**Which thickness of a film with (10-10) faces yields the wanted work function in AlCu (R-3m)**

At what thickness of a film with (10-10) faces does the work function of AlCu (R-3m) reach 4.042 eV, within 0.006 eV? Calculations with revPBE in SIESTA answer this. All crystal structures had been relaxed with PBEsol before these calculations. The choice of setting is limited to 4, 4.8, 5.6 and 6.4 Å.

A first calculation at 4.8 Å gives 4.136 eV.

The value is too high. One run cannot tell the direction. We try 4 Å next and get 4.157 eV.

That step made the result worse. Going the other way, to 6.4 Å, gives 4.043 eV.

This meets the target, 4.042 eV, within the tolerance. The search took three runs.